To find the biaxial strain in the (010) plane at which the density of WMo3 (C2/m) comes to 12.50 g/cm³ (within 0.01 g/cm³), I ran EAM calculations in LAMMPS. Runs were only possible at -1.5, -1, -0.5 and 0 %, so the answer is limited to those points.

First try: -1.5 %, which gives 12.64 g/cm³. Here the physics helps: stretching a crystal usually lowers its density. With the current value too high, the search moves to -1 %, giving 12.57 g/cm³. Drawing a straight line through the last two points puts the target near -0.50 %. At -0.5 %, the closest setting available, the result is 12.50 g/cm³. That is within tolerance of the target, so the search stops here.